We looked for the share of Se replaced by Te that brings the lattice parameter a of Pb2SeS (R-3m) to 7.50 Å (tolerance 0.01 Å), calculating with r2SCAN in VASP 6.6.1. The settings open to us are limited to 0, 25, 50, 75 and 100 %.

A first calculation at 100 % yields 7.66 Å. Starting from an extreme setting gave a value above the target. That leaves only the settings on one side, and 50 % comes next, at 7.55 Å.

From the last two runs, a linear estimate gives roughly 27 %. The run at 25 %, the closest available, yields 7.49 Å. At 25 % the result, 7.49 Å, meets the target. The search needed three runs.